Runs with PBEsol in VASP determine at which pressure the density of Hf2TiVN4 (P4mm) equals 10.453 g/cm³, within 0.010 g/cm³. The available runs cover 0, 2, 4 and 8 GPa and no other settings.

Starting at 0 GPa, the calculation gives 10.311 g/cm³. The value so far is too low. Since pressure raises the density, the search moves to 4 GPa, which gives 10.455 g/cm³.

That is within the tolerance, which ends the search after two runs. Between the runs, exactly 10.453 g/cm³ corresponds to about 3.94 GPa by interpolation.